Selecting a crystal from crystals that contain magnesium by its bulk modulus

The aim is to find, among 16 crystals that contain magnesium, a crystal with a bulk modulus of 58.32 GPa, accepted within 6.00 GPa. Each candidate is calculated separately with PBEsol, using the unnamed plane-wave code.

For each candidate, the mean nearest-neighbour distance is already known from previous calculations and is listed below.

```
candidate    structure  mean nearest-neighbour distance (Å)
Mg4Zn2Te3S3         Cm                                2.464
MgGa2Te3Se          P1                                2.541
MgCu3O4         P4/mmm                                2.081
MgGa3Ni4          R-3m                                2.445
Mg2Zn2Te3Se        R3m                                2.618
MgCoNi2C        P4/mmm                                2.023
MgHfO3             R3c                                2.032
Mg2ZnCdTe4        P3m1                                2.731
MgZn2Te2Se          Cm                                2.555
MgZnCd2S4         P3m1                                2.426
MgSnO3             R-3                                2.044
K2MgZnF6         Fm-3m                                2.165
MgTaPt2         P4/mmm                                2.783
MgZnGe2As4         I-4                                2.459
MgSiO3             R3c                                1.811
MgZnTe2            R3m                                2.669
```

Among crystals that contain magnesium, a larger mean nearest-neighbour distance has mostly gone with a lower bulk modulus in earlier results. This trend guides the choice of candidates.

For the first candidate, MgSiO3, the calculation gives 231.04 GPa. To bring the value down, the next candidate should have a larger mean nearest-neighbour distance. The choice is MgGa2Te3Se, at 2.541 Å, which gives 30.05 GPa. The last two results, joined by a straight line, meet the target at a mean nearest-neighbour distance of about 2.438 Å. Of the remaining crystals, MgGa3Ni4 (2.445 Å) is closest. It gives 150.26 GPa. The result is above the target. The search therefore moves to a crystal with a larger mean nearest-neighbour distance, Mg4Zn2Te3S3 (2.464 Å), which gives 48.06 GPa. To bring the value up, the next candidate should have a smaller mean nearest-neighbour distance. The choice is MgZnGe2As4, at 2.459 Å, which gives 62.10 GPa. This value matches 58.32 GPa within the tolerance, so this crystal is the one that was looked for.